Which of 13 crystals of space group P4/mmm gives a longitudinal speed of sound of 5.648 km/s? We accept results within 0.200 km/s. Calculations use PBEsol in VASP, one candidate at a time.

We already have volumes per atom for all candidates from earlier calculations. They are listed below.

```
candidate,volume per atom (Å³)
CaPbTe2,32.62
GaAlN2,8.87
LaSnPb2,28.25
GaCuS2,15.29
ScHfN2,11.19
TiMoCN,9.78
K2NiCl4,27.84
CaPbF4,15.16
ZnSnTe2,27.01
WMoO6,13.71
SrHfAl2O6,9.92
BaPbTe2,37.91
LiSb,21.12
```

Earlier results for crystals of space group P4/mmm show a trend. Those with a larger volume per atom mostly have a lower longitudinal speed of sound. We use this to guide the choice.

We start with TiMoCN. The result is 8.612 km/s. Too high. We move to a larger volume per atom and try LiSb (21.12 Å³). The result is 3.549 km/s. A linear estimate from the last two points suggests a volume per atom near 16.42 Å³. The closest remaining crystal is GaCuS2, at 15.29 Å³. The result is 5.626 km/s. This crystal meets the target of 5.648 km/s within the tolerance. We stop here, after three runs.